# Crystals of three elements: matching a target bulk modulus

Among 10 crystals of three elements, one with a bulk modulus of 102.4 GPa is sought. The tolerance is 10.0 GPa. Candidates are calculated one after the other with PBEsol in the unnamed plane-wave code.

The table below shows the mean nearest-neighbour distance for each candidate. These values come from earlier calculations.

```
candidate         mean nearest-neighbour distance (Å)
Ce3ZrO8 (P4/mmm)                                2.289
TiVSi4 (F222)                                   2.484
ZrTaN2 (Pmma)                                   2.224
BaSr5O6 (P-62m)                                 2.521
TiTa3C4 (Pm-3m)                                 2.204
K3I2Cl (P-3m1)                                  3.337
InCd2N (R-3m)                                   2.516
SnPb3O6 (R-3)                                   2.179
SnPb2C3 (Imm2)                                  2.212
ScTa3O9 (Pnma)                                  1.978
```

Among crystals of three elements, a larger mean nearest-neighbour distance mostly goes with a lower bulk modulus. Earlier results show this. The choice of candidate follows from it.

The first candidate is ScTa3O9. Its bulk modulus comes out at 147.1 GPa. The result is above the target. So a crystal with a larger mean nearest-neighbour distance comes next: SnPb3O6, at 2.179 Å. It yields 105.1 GPa. This crystal is the one sought. The search ends.